The task is to find, among 13 crystals that contain sulfur, a crystal with a mean nearest-neighbour distance of 2.43 Å, within 0.02 Å. Candidates are calculated one at a time with LAK in VASP 6.6.1. The mean atomic mass of each candidate is already known and is listed below.

| candidate | mean atomic mass (u) |
|---|---|
| Cr2HgS4 (spinel) | 61.83 |
| Zn2SeS (P3m1) | 60.45 |
| Zn3CdSeS3 (Amm2) | 60.46 |
| HfS (WC type) | 105.28 |
| Na2MgS2 (P-4m2) | 26.88 |
| ZnCu2GeS4 (I-42m) | 49.17 |
| MgHgS2 (R3m) | 72.25 |
| SnPbSO2 (P4/mmm) | 77.99 |
| CdS (P6_3mc) | 72.23 |
| Pb2SeS (P4/nmm) | 131.36 |
| LiVCu2S4 (P-42m) | 39.15 |
| Cd2SeS (P3m1) | 83.96 |
| SrHfS3 (cubic perovskite) | 72.46 |

Among crystals that contain sulfur, those with a higher mean atomic mass have mostly had a larger mean nearest-neighbour distance in earlier results, and the search uses this as a guide. The calculation for MgHgS2, chosen first, gives a mean nearest-neighbour distance of 2.49 Å. The value lies above the target, so Cr2HgS4, whose mean atomic mass is lower at 61.83 u, is calculated next. It gives 2.47 Å. Linear estimation from the last two results places the target near a mean atomic mass of 40.99 u. The closest remaining candidate is LiVCu2S4, at 39.15 u, which gives 2.26 Å. The linear estimate from the last two results is a mean atomic mass of about 57.51 u. Zn2SeS, with 60.45 u, is the nearest remaining candidate. Its result is 2.40 Å. A linear estimate based on the last two results points to a mean atomic mass of about 65.01 u, and Zn3CdSeS3, the nearest remaining candidate at 60.46 u, yields 2.42 Å. At 2.42 Å, the result for Zn3CdSeS3 meets the target. In total, five runs were made.